**Picking a crystal from point defects in crystals that contain platinum by its substitution energy**

Which of 14 point defects in crystals that contain platinum has a substitution energy of 1.041 eV, within 0.080 eV? We calculate the substitution energy one candidate at a time with PBEsol in VASP.

The candidates and their change in volume per atom, as found in earlier calculations, are these:

\begin{tabular}{lrrr}
\hline
candidate & crystal structure & defect & change in volume (\%) \\
\hline
TiPt6Si2 & P-6 & As-doped, cell of 27 atoms & 1.00 \\
MnNi6Pt & Fm-3m & Fe-doped, cell of 32 atoms & -0.20 \\
LaPtSb & half-Heusler & Cd-doped, cell of 24 atoms & 0.27 \\
YPt3 & Cu3Au type & Ni-doped, cell of 32 atoms & -0.62 \\
PtTeS & P3m1 & Cl-doped, cell of 27 atoms & -0.07 \\
AlPtMo6 & Pm-3 & Ag-doped, cell of 32 atoms & 0.26 \\
Ti3Pt & Pm-3n & Hf-doped, cell of 32 atoms & 1.00 \\
BaSrPt2As2 & P-3m1 & Lu-doped, cell of 24 atoms & -3.42 \\
CuPt & R-3m & Pd-doped, cell of 32 atoms & -0.16 \\
Pt2WMo & Pmm2 & Pb-doped, cell of 32 atoms & 1.55 \\
PdPtSi & I-4m2 & Au-doped, +3\% biaxial strain in the (001) plane, cell of 24 atoms & 0.21 \\
Al2Pt & antifluorite & Zn-doped, cell of 24 atoms & -0.07 \\
PtRu & R-3m & Pd-doped, +1\% biaxial strain in the (0001) plane, cell of 32 atoms & 0.06 \\
NiPtSi & P-62m & In-doped, cell of 27 atoms & 2.45 \\
\hline
\end{tabular}

For point defects in crystals that contain platinum, earlier results show that the substitution energy is mostly higher where the change in volume per atom is larger. We let this guide the search. For Cl-doped PtTeS, the first crystal calculated, the substitution energy is 0.547 eV. The result is below the target, which points to a crystal with a larger change in volume per atom. For As-doped TiPt6Si2, with a change in volume per atom of 1.00 %, the value obtained is 1.418 eV. The linear estimate from the last two results points to a change in volume per atom near 0.54 %. The nearest remaining crystal is Cd-doped LaPtSb (0.27 %), which gives 1.804 eV. This step, to Cd-doped LaPtSb, went against the expected trend and away from the target. So the change in volume per atom is only part of the picture, and the search continues. To lower the value, a candidate with a smaller change in volume per atom was selected. Pd-doped PtRu, with 0.06 %, gave -0.251 eV. That's too low, so next is a crystal with a larger change in volume per atom: Ag-doped AlPtMo6, at 0.26 %. It gives 2.160 eV. The value is above the target. A smaller change in volume per atom is therefore sought, and Au-doped PdPtSi (0.21 %) is calculated next, giving 1.068 eV. That matches the target within the tolerance. This crystal is the one we were looking for.